The strain along [110] under uniaxial stress at which Lu2Si2O7 (Fd-3m) reaches a given volume per atom

At which strain along [110] under uniaxial stress does the volume per atom of Lu2Si2O7 (Fd-3m) reach 9.778 Å³, within 0.005 Å³? Calculations with PBEsol in VASP 6.6.1 answer this. The available settings are -1, -0.5, 0, +0.5 and +1 %, and no others.

We begin at 0 % and get 9.802 Å³.

The current value is too high. Physics tells us that stretching a crystal usually gives it more volume. This points to -1 %, which gives 9.757 Å³.

From the last two runs, a straight line puts the target at about -0.53 %. The nearest setting is -0.5 %. There we get 9.778 Å³.

This meets the target 9.778 Å³. No further runs are needed.